The target is a change in volume per atom of −6.5 % for Ga2In4Sb3As3 (Amm2), to within 0.5 %. Runs with PBEsol in VASP at different values of the pressure are used to locate it. The calculations are restricted to the following settings: 1.5, 3, 4.5 and 6 GPa.

Starting at 4.5 GPa, we obtain −7.7 %. This is too low, and a single run does not show which way to go. A second run at 1.5 GPa gives −2.9 %. Since the results at 1.5 GPa and 4.5 GPa bracket the target, we try 3 GPa, which lies in between, and obtain −5.4 %. Between 3 GPa and 4.5 GPa the result passes the target of −6.5 %, but neither of these neighbouring settings lands within the tolerance. The best available result is −5.4 %, from 3 GPa. Linear interpolation places the target at roughly 3.7 GPa.